The task is to find, among 12 crystals with the fluorite structure that contain oxygen, a crystal with a density of 6.8 g/cm³, to within 0.2 g/cm³. Each candidate is calculated separately with PBEsol in the unnamed code.

Each candidate comes with a known mean atomic mass, as listed here.

| candidate | mean atomic mass (u) |
|---|---|
| HfO2 | 70 |
| NbO2 | 42 |
| SnO2 | 50 |
| IrO2 | 75 |
| PrO2 | 58 |
| ZrO2 | 41 |
| CeO2 | 57 |
| CaO2 | 24 |
| TiO2 | 27 |
| RuO2 | 44 |
| MoO2 | 43 |
| BaO2 | 56 |

A trend from earlier results guides the choice. Among crystals with the fluorite structure that contain oxygen, those whose mean atomic mass is higher mostly have a density that is higher.

We start the search with SnO2 and obtain 7.6 g/cm³. Too high. To bring the value down, we move to a lower mean atomic mass. The next candidate is RuO2 with 44 u, and it gives 8.1 g/cm³. For RuO2 the value went the wrong way, although the rule of thumb said otherwise. The mean atomic mass alone does not decide the outcome, and we continue. We are above the target, so the next crystal should have a lower mean atomic mass. NbO2 fits, with 42 u, and gives 6.9 g/cm³. We are now within the tolerance, so this is the crystal the search was meant to find.